The search covers 9 crystals of space group Pmmm. The goal is a mean nearest-neighbour distance of 1.96 Å, within 0.04 Å. One by one, candidates get a SevenNet-0 calculation in SevenNet. We already know the mean atomic mass of all candidates. Here it is.

| candidate | mean atomic mass (u) |
|---|---|
| Hf3GeO8 | 61.3 |
| AlCoRh | 62.9 |
| Ge4TeSeS2 | 70.2 |
| FeNi3 | 58.0 |
| Ni3Pd | 70.6 |
| Sn4TeSeS2 | 93.2 |
| Zr2SiGeO8 | 34.3 |
| TaRuO4 | 57.7 |
| Pb4TeSeS2 | 137.4 |

Earlier results give a useful hint, at least for crystals of space group Pmmm. The mean atomic masses and mean nearest-neighbour distances mostly move together. So a candidate with a higher mean atomic mass likely has a larger mean nearest-neighbour distance.

We start with Hf3GeO8. The result is 2.03 Å.

The result is above the target. We turn to a crystal with a lower mean atomic mass: TaRuO4, at 57.7 u. Its result is 2.00 Å.

The answer is TaRuO4. Its result, 2.00 Å, meets the target after two runs.